For Os (hcp), the aim was to find the pressure at which the shear modulus reaches 293 GPa, to within 1 GPa. The calculations were made with PBEsol in VASP. Runs are possible only at the following settings: 0, 1.5, 3 and 6 GPa.

The first run, at 0 GPa, gave 281 GPa. 3 GPa was tried next, because the first run, made at the end of the range of settings, gave a value that was too low and left candidates on one side only. It gave 287 GPa. On a straight line through the two latest runs, the target falls at about 6.0 GPa. The run at 6 GPa, the closest available, gave 293 GPa. With this result the target is met within the tolerance, after three runs.